To find the biaxial strain in the (0001) plane that brings the mean nearest-neighbour distance of ZrHfS4 (P-3m1) to 2.571 Å (within 0.002 Å), I ran a series of PBE+D3(BJ) calculations in GPAW. Keep in mind that I can only compute at 0, +1.5, +3 and +4.5 %.

I started at +1.5 % and got 2.559 Å. The result so far is too low, and stretching a crystal usually moves its atoms apart. That points to +4.5 %, and the run there gave 2.583 Å. A linear estimate from the last two runs gives roughly +3.0 %, so the next run was at +3 %, the closest I can do, with 2.571 Å. Since this is within the tolerance, I ended the search here.